**Finding the pressure at which InBSb2 (R3m) reaches a target mean nearest-neighbour distance**

The question addressed here is which pressure brings the mean nearest-neighbour distance of InBSb2 (R3m) to 2.437 Å, to within 0.002 Å, and it is answered by a series of PBE calculations with CP2K. Runs are available at 0, 1, 2 and 3 GPa and at no other setting.

At 0 GPa, the starting point of the search, the result is 2.460 Å.

As the current result is too high and pressure usually brings the atoms closer together, the search continues on the side this indicates, with 2 GPa. That run gives 2.436 Å.

Since this falls inside the tolerance, the search ends, after two runs in total.